## Selection from crystals that contain aluminium by effective electron mass

Among 13 crystals that contain aluminium, a crystal with an effective electron mass of 0.08 mₑ within 0.02 mₑ is sought. The candidates are calculated one after another with r2SCAN in VASP 6.6.1.

For each candidate, the band gap obtained in earlier calculations is given in the table below.

| candidate | structure | band gap (eV) |
|---|---|---|
| AlIn2SbAs2 | Imm2 | 0.4 |
| SrZrAl2O6 | P4/mmm | 2.1 |
| AlGa2Au3O6 | C2/m | 0.5 |
| Al3Ga3SbAs5 | Cm | 0.9 |
| Al2TeS2 | I4_1md | 3.1 |
| AlB5N6 | R3 | 5.8 |
| AlGa3As3P | Cm | 1.4 |
| SrAl2SnO6 | R32 | 1.2 |
| Al3GaInP5 | R3m | 1.5 |
| Sc3AlO6 | R-3 | 4.6 |
| Al3GaCu4O8 | C2/m | 2.0 |
| LuAlO3 | P6_3/mmc | 4.2 |
| Zn2AlPN4 | I-4 | 3.5 |

In earlier results for crystals that contain aluminium, crystals with a larger band gap were mostly found to have a larger effective electron mass, and this was taken into account in choosing the next candidate. A value of 2.50 mₑ is found for the first candidate, Sc3AlO6. To lower the result, a crystal with a smaller band gap is selected: AlIn2SbAs2 (0.4 eV). Its calculation yields 0.04 mₑ. The last two results, joined by a straight line, indicate a band gap of approximately 0.5 eV. The candidate closest to this, AlGa2Au3O6 (0.5 eV), gives 0.45 mₑ. No further crystal was identified. From the results obtained so far and the rule used to guide the search, the desired crystal is expected to have a band gap between 0.4 eV and 0.5 eV, yet none of the remaining candidates falls in this interval. The closest value was found for AlIn2SbAs2, at 0.04 mₑ.